Which crystal should we pick? The candidates are 10 films that contain magnesium. The goal is an electron affinity of 3.409 eV, within 0.070 eV. We compute the electron affinity of each candidate separately, with PBEsol in SIESTA. The crystal structures were relaxed beforehand, with r2SCAN. The table below lists the band gap for each candidate. These values come from earlier calculations.

```
candidate,crystal structure,film,band gap (eV)
MgPbSeS(11-20),P-6m2,3.9 Å,1.992
BaMgC2O6(11-20),R-3m,5.0 Å,4.139
Mg4ZnO5(100),C2/m,4.3 Å,0.471
MgH2(001),rutile,13.5 Å,3.150
Mg5ZnO6(100),C2/m,6.3 Å,3.306
KMgNiIO6(11-20),P312,10.4 Å,0.343
MgZnO2(11-20),R3m,6.5 Å,2.180
MgZn4SeS4(11-20),R3m,3.9 Å,3.159
MgScGaO4(11-20),R3m,6.6 Å,3.301
MgZn4O5(110),I4/mmm,6.4 Å,1.323
```

For films that contain magnesium, past results show a trend. When the band gap is larger, the electron affinity is mostly smaller. We let this guide the search.

Candidate one is MgScGaO4(11-20), with a result of 2.426 eV. With the result below the target, the search moved to MgPbSeS(11-20), whose band gap is smaller at 1.992 eV, and obtained 3.383 eV. So this is the crystal that matches the target of 3.409 eV. The search ends.